Adjusting the biaxial strain in the (001) plane to set the mean nearest-neighbour distance of NaYAsBr (P4/mmm)

This section asks which biaxial strain in the (001) plane gives NaYAsBr (P4/mmm) a mean nearest-neighbour distance of 2.8736 Å, within 0.0040 Å. Each run is a CHGNet 0.3.0 calculation in the chgnet package. The choice is restricted to the settings -3, -2, -1 and 0 %, since runs are possible at these values only.

A first calculation at 0 % yields 2.9027 Å. So far the value is too high. Since stretching a crystal usually moves its atoms apart, the next run moves to the side that this points to, with -2 %, and gives 2.8448 Å. A linear estimate through the two most recent results points to about -1.0 %. At -1 %, the nearest setting available, we get 2.8738 Å. This meets the tolerance, and the search ends here, having taken three runs in total.

The following table brings together each of the runs described above, kept in their original order.

| strain (%) | mean nearest-neighbour distance (Å) |
|---|---|
| 0 | 2.9027 |
| -2 | 2.8448 |
| -1 | 2.8738 |